**Screening point defects in crystals that contain germanium for one particular substitution energy**

Among 10 point defects in crystals that contain germanium, we look for a substitution energy of 5.1 eV, within 0.1 eV. Calculations with r2SCAN in VASP handle one candidate at a time. Earlier calculations already give the change in volume per atom of each candidate. The table below lists them.

| candidate | crystal structure | defect | change in volume (%) |
|---|---|---|---|
| Ge | Pm-3m | Sn-doped, cell of 32 atoms | 1.52 |
| SiGe5N8 | Pm | O-doped, cell of 28 atoms | 1.76 |
| Si3Ge3N8 | Imm2 | Bi-doped, cell of 28 atoms | 5.74 |
| Zn2GeSnO6 | R3 | Al-doped, cell of 40 atoms | 0.73 |
| Si9Ge | R3m | Bi-doped, cell of 40 atoms | 1.48 |
| MgGeP2 | I-42d | Al-doped, cell of 32 atoms | 0.19 |
| PdIrGe | P4/nmm | Pb-doped, cell of 24 atoms | 2.54 |
| NiRuGe2 | Pmn2_1 | Pt-doped, cell of 32 atoms | 1.15 |
| GeSnSb2Te5 | Cm | Br-doped, cell of 36 atoms | 0.36 |
| Ge3As4 | I-43d | Al-doped, cell of 28 atoms | -0.08 |

Past calculations on point defects in crystals that contain germanium point to a trend. A larger change in volume per atom mostly comes with a higher substitution energy. This guides the choice of candidates.

The first candidate is Al-doped MgGeP2. Its substitution energy comes out at -0.1 eV. That is too low, so the next candidate should have a larger change in volume per atom. The choice is Bi-doped Si3Ge3N8, whose change in volume per atom is 5.74 %. It gives 5.1 eV. That result is close enough to the target of 5.1 eV. The search ends with this crystal.